Which of 11 crystals that contain silicon has a minimum direct gap of 4.73 eV, within 0.10 eV? The minimum direct gap is calculated for one candidate at a time, with SCAN+rVV10 in VASP.

The table below shows the volume per atom for each candidate. The values come from earlier calculations.

<table>
<tr><th>candidate</th><th>structure</th><th>volume per atom (Å³)</th></tr>
<tr><td>CdSiAs2</td><td>I-42d</td><td>23.63</td></tr>
<tr><td>SiTe2</td><td>I-42d</td><td>33.34</td></tr>
<tr><td>SiF3</td><td>Fm-3m</td><td>14.40</td></tr>
<tr><td>Mg2SiGeO6</td><td>C2/m</td><td>8.53</td></tr>
<tr><td>HfSi5N8</td><td>I-4</td><td>10.34</td></tr>
<tr><td>ScSiSe3</td><td>P-31m</td><td>24.54</td></tr>
<tr><td>ScSiS3</td><td>P-31m</td><td>21.39</td></tr>
<tr><td>SiSnPb2P4</td><td>I-4</td><td>24.59</td></tr>
<tr><td>Li2MgSiSe3S</td><td>Cm</td><td>22.09</td></tr>
<tr><td>MgSiO3</td><td>Cmcm</td><td>8.03</td></tr>
<tr><td>CdSiP2</td><td>I-42d</td><td>20.94</td></tr>
</table>

Earlier results for crystals that contain silicon show a trend. Those with a larger volume per atom mostly have a smaller minimum direct gap. We use this to guide the choice.

The first candidate is MgSiO3. Its minimum direct gap comes out at 6.04 eV.

This is too high, so the next candidate has a larger volume per atom: SiF3, with 14.40 Å³. It gives 4.74 eV.

This matches the target of 4.73 eV. The search stops with this crystal.